The task is to find the biaxial strain in the (0001) plane that brings the density of WMo3Se5S3 (P3m1) to 7.508 g/cm³. A deviation of up to 0.020 g/cm³ is accepted. We use PBE+D3(BJ) in VASP. We can compute results at -3.6, -2.4, -1.2 and 0 %, and at no other setting.

The search begins at 0 %, with a result of 7.082 g/cm³.
The current result is too low. Because stretching a crystal usually lowers its density, the search turned to −2.4 %, which gave 7.365 g/cm³.
By a linear estimate from the last two runs, the target lies near −3.6 %. The closest setting is −3.6 %. Its result is 7.513 g/cm³.
This matches the target within the tolerance, so the search ends after three runs.